Here we look for the thickness of a hydrogen-capped film with (10-10) faces at which the minimum direct gap of SiC (wurtzite) equals 2.922 eV, within 0.010 eV, based on PBEsol calculations in Quantum ESPRESSO. Runs are available only at the following settings: 8, 10.7, 13.3 and 16 Å.

At 8 Å, the starting point, the result is 3.077 eV.

A first run at the edge of the range gave too high a value. There is nothing further out to try, so the search moves inward to 13.3 Å, which yields 2.844 eV.

The target sits between what 8 Å and 13.3 Å give, so the run at 10.7 Å comes next and yields 2.924 eV.

The result lies within the tolerance, and the search is finished.